Calculations with PBE in VASP 6.6.1 are used to find the strain along [0001] under uniaxial stress that brings the static permittivity of MgGeN2 (R-3m) to 24.75, within 0.10. Calculations can be done at -1.6, -0.8, 0, +0.8 and +1.6 % and at no other setting.

The first run, at 0 %, gives 24.17. The value is too low. Since a single run does not show the direction, a second one follows at +0.8 % and gives 24.70. This is within the tolerance, and the search ends.